**Which of the crystals that contain indium has the wanted band gap**

A band gap of 0.9 eV, to within 0.1 eV, is wanted from among 9 crystals that contain indium. The band gap is worked out in GPAW with HSE06@PBE, one crystal at a time. Crystal structures were relaxed with PBEsol before these calculations. The mean atomic mass of each candidate is already known and is listed below.

| candidate | mean atomic mass (u) |
|---|---|
| GaInTl2Se4 (I-42m) | 114 |
| NaIn2AgS4 (I-4) | 61 |
| Al3InO6 (Pc) | 29 |
| In3BP4 (P-43m) | 60 |
| AlIn2P3 (I-4m2) | 58 |
| Ga5InN6 (P31m) | 46 |
| MgAlIn3CdO8 (R3m) | 45 |
| CsInBrCl (P4mm) | 91 |
| Al5In2Sb3AsP3 (Cm) | 64 |

Earlier results suggest a rule for crystals that contain indium. Those with a higher mean atomic mass mostly show a smaller band gap, and the next candidate is picked accordingly.

The first candidate is Al3InO6, with a band gap of 5.2 eV.

That is too high, so next comes a crystal with a higher mean atomic mass: GaInTl2Se4, at 114 u. It gives 0.9 eV.

This crystal is the one sought. The search is complete after two runs.